**Locating the pressure at which GaB3PN3 (Pmm2) attains a prescribed density**

The question here is at which pressure the density of GaB3PN3 (Pmm2) reaches 3.6 g/cm³, within 0.1 g/cm³, and calculations with rev-vdW-DF2 in VASP are used to answer it. At our disposal are runs at the settings 0, 2, 4 and 8 GPa and at no others, and it is within this set that the answer has to be found.

At 4 GPa, the starting point, the result is 3.4 g/cm³.

It is known that pressure raises the density. With the current value too low, this fixes the side on which the search must continue, and the run with 8 GPa returned 3.6 g/cm³.

That is close enough to 3.6 g/cm³, so no further run is needed.